From 10 crystals with the rock-salt structure, find one with a minimum direct gap of 2.689 eV, to within 0.200 eV. Candidates are calculated singly with PW91 in VASP. Given data: the mean nearest-neighbour distance of every candidate, taken from earlier calculations.

```json
[
  {"candidate": "LiF", "mean nearest-neighbour distance (Å)": 2.029},
  {"candidate": "SrTe", "mean nearest-neighbour distance (Å)": 3.359},
  {"candidate": "NaF", "mean nearest-neighbour distance (Å)": 2.346},
  {"candidate": "MgO", "mean nearest-neighbour distance (Å)": 2.121},
  {"candidate": "AlN", "mean nearest-neighbour distance (Å)": 2.034},
  {"candidate": "PbSe", "mean nearest-neighbour distance (Å)": 3.103},
  {"candidate": "BaTe", "mean nearest-neighbour distance (Å)": 3.529},
  {"candidate": "MgSe", "mean nearest-neighbour distance (Å)": 2.752},
  {"candidate": "PbTe", "mean nearest-neighbour distance (Å)": 3.281},
  {"candidate": "KF", "mean nearest-neighbour distance (Å)": 2.704}
]
```

Since earlier results for crystals with the rock-salt structure mostly pair a larger mean nearest-neighbour distance with a smaller minimum direct gap, this trend directs the search.

First comes PbSe. Its minimum direct gap is 0.395 eV. Below the target: a smaller mean nearest-neighbour distance is needed, and KF, at 2.704 Å, gives 6.056 eV. Since the value is too high, the search moves to a larger mean nearest-neighbour distance. The choice is MgSe (2.752 Å), which gives 2.439 eV. Based on the results so far and the search rule, the mean nearest-neighbour distance of the wanted crystal should lie between 2.704 Å and 2.752 Å. None of the untried candidates has a value there, so the search stops without a result. The closest value, 2.439 eV, belongs to MgSe.